## On finding a specified density among crystals that contain titanium

The target is a density of 7.3 g/cm³, with a tolerance of 0.3 g/cm³, and the candidates are 9 crystals that contain titanium. Their density is calculated individually with BEEF-vdW in VASP.

The table below gives the known mean atomic mass of every candidate.

```
candidate        mean atomic mass (u)
TiW2CN2 (Cm)                       76
Ti3Pd (Pm-3n)                      63
TiNb2Si6 (C222)                    45
TiNbAlW (P4mm)                     88
Ti3N (P6_322)                      39
TiMo2Si6 (C222)                    45
TiTa2Si6 (C222)                    64
TiV2Si6 (C222)                     35
TiTa3Si2 (Fmm2)                   108
```

For crystals that contain titanium, previous calculations indicate that the density is mostly higher where the mean atomic mass is higher. The candidates are selected on this basis.

The first candidate is TiNb2Si6, whose density comes out as 5.1 g/cm³. The value lies below the target. Choosing a higher mean atomic mass, the next candidate is TiTa2Si6 at 64 u, giving 7.4 g/cm³. This is the crystal that was looked for, and the search stops here.